For AsI3 (R-3), the pressure is varied until the calculated minimum direct gap equals 2.286 eV within 0.010 eV. All runs use r2SCAN+D3(BJ) in VASP. Calculations are available only at the following settings: 0, 0.5, 1 and 1.5 GPa.

An initial run is made at 0 GPa and gives 2.433 eV.

The opening run was placed at the end of the range and returned a value above the target. This leaves candidate settings on one side only. The run at 0.5 GPa follows and yields 2.284 eV.

The result agrees with the target of 2.286 eV within the tolerance, so no further runs are needed.

For reference, interpolation between the runs gives about 0.493 GPa as the setting for exactly 2.286 eV.